The aim is to find the biaxial strain in the (001) plane for which Ni3Bi4 (C2/m) has a volume per atom of 21.70 Å³, with a tolerance of 0.03 Å³. Each run is a calculation with PBE in VASP 6.6.1. Results can be looked up for the settings 0, +1, +2 and +3 %, but not for any intermediate setting.

A first calculation at 0 % yields 21.52 Å³. We know that stretching a crystal usually gives it more volume. With the value too low, the next run uses +2 % and gives 21.86 Å³. The last two runs, joined by a straight line, point to about +1.1 %. The nearest available setting is +1 %. It gives 21.69 Å³. Since this is within the tolerance, the search is complete.